We calculate the maximum gap near the Fermi level of 13 tellurium-doped crystals one by one with HSE06 in the unnamed code until one reaches 2.98 eV within 0.10 eV. The following table shows the distance to the site's neighbours of each candidate, taken from earlier calculations.

| candidate | crystal structure | defect | mean distance to neighbours (Å) |
|---|---|---|---|
| MgSe | zinc blende | Te-doped, cell of 54 atoms | 2.7381 |
| Ga4CdSb4Se | R3m | Te-doped, cell of 30 atoms | 2.7673 |
| CdSe | wurtzite | Te-doped, cell of 36 atoms | 2.9604 |
| MgPSe3 | – | Te-doped, sheet, cell of 40 atoms | 2.4107 |
| Ge3N4 | P6_3/m | Te-doped, cell of 28 atoms | 2.0822 |
| GaCdSbSe | R3m | Te-doped, cell of 52 atoms | 2.7954 |
| ZnIn2SnAs4 | I-42m | Te-doped, cell of 32 atoms | 2.8415 |
| MgSnAsP | I2_12_12_1 | Te-doped, cell of 32 atoms | 2.8312 |
| Zn2Sn2Sb3As | C2 | Te-doped, cell of 32 atoms | 2.8446 |
| MgO2 | Pa-3 | Te-doped, cell of 48 atoms | 2.3994 |
| Na2Ge3P3 | C2/m | Te-doped, cell of 48 atoms | 2.7018 |
| CdS | wurtzite | Te-doped, cell of 48 atoms | 2.8448 |
| HfO2 | P4_2/nmc | Te-doped, cell of 48 atoms | 2.1472 |

The choice follows a trend from earlier results for tellurium-doped crystals: where the distance to the site's neighbours is larger, the maximum gap near the Fermi level is mostly smaller.

Our first calculation, for Te-doped CdSe, gives a maximum gap near the Fermi level of 1.03 eV. We continue with Te-doped MgPSe3, whose distance to the site's neighbours is smaller at 2.4107 Å, because the last result is too low. This yields 2.92 eV. The value lies within the tolerance, so this is the crystal in question and no further candidates need checking.